**Which of the crystals of space group Pnma has the formation energy we need**

We are looking among 10 crystals of space group Pnma for one with a formation energy of -1.729 eV/atom, to within 0.100 eV/atom. Each candidate is calculated separately with PBE+U in VASP.

The following table collects the volume per atom of the candidates from earlier calculations.

```
candidate,volume per atom (Å³)
VSO5,12.4
NaCoF3,12.2
EuLu2O4,14.0
Mg2CoO3F,12.3
HoCrO3,11.3
CrIn2O3,14.1
Eu2TbOs,30.9
Gd2In3Ru2,22.4
CaGd2S3O,21.4
TiMnAgO4,12.4
```

For crystals of space group Pnma, earlier results show a formation energy that is mostly higher where the volume per atom is larger. We let this guide which candidate to try.

Our first calculation is for EuLu2O4: -3.829 eV/atom. Too low. The next candidate is Gd2In3Ru2, with a larger volume per atom of 22.4 Å³, and it gives -0.283 eV/atom. Above target, so we go to CrIn2O3, whose volume per atom is smaller at 14.1 Å³. Result: -1.697 eV/atom. That is within the tolerance, so this is the crystal we were looking for.